Tuning the volume per atom of Ir (fcc) by biaxial strain in the (110) plane

Which biaxial strain in the (110) plane gives Ir (fcc) a volume per atom of 13.669 Å³, within 0.060 Å³? This is determined with MS2 in VASP 6.6.1. No settings other than -3, -1.5, 0, +1.5 and +3 % are available for runs.

First run at 0 %: 13.955 Å³. The value so far is too high. Since stretching a crystal usually gives it more volume, the next run uses -3 %, which gives 13.402 Å³. A linear estimate through the last two results gives about -1.6 %. Nearest available is -1.5 %: 13.665 Å³. This is within the tolerance. The search is complete after three runs.